Screening crystals of space group I4/mcm for a target basal-plane phonon-limited resistivity at 300 K

We search 9 crystals of space group I4/mcm for a crystal with a basal-plane phonon-limited resistivity at 300 K of 126.0 μΩ cm, accepting deviations up to 2.0 μΩ cm. Each candidate is calculated separately with PBEsol in the unnamed code. The following table lists the Drude plasma energy of each candidate, as known from earlier calculations.

<table>
<tr><th>candidate</th><th>Drude plasma energy (eV)</th></tr>
<tr><td>Hf2Ni</td><td>2.316</td></tr>
<tr><td>In2Ir</td><td>6.273</td></tr>
<tr><td>Na2Au</td><td>5.884</td></tr>
<tr><td>Zr2Ga</td><td>4.005</td></tr>
<tr><td>In2Co</td><td>5.361</td></tr>
<tr><td>TaSb2</td><td>4.346</td></tr>
<tr><td>In2Rh</td><td>6.625</td></tr>
<tr><td>Au2Sn</td><td>6.462</td></tr>
<tr><td>Zr2Si</td><td>3.520</td></tr>
</table>

The choice of candidate follows a trend seen in earlier results for crystals of space group I4/mcm: where the Drude plasma energy is higher, the basal-plane phonon-limited resistivity at 300 K is mostly lower.

The search starts with In2Ir, whose basal-plane phonon-limited resistivity at 300 K is calculated to be 15.2 μΩ cm. Because the last result is too low, we move to Hf2Ni, whose Drude plasma energy of 2.316 eV is lower. The calculation yields 124.7 μΩ cm. With this value inside the tolerance, the crystal sought has been found, and the search ends after two runs.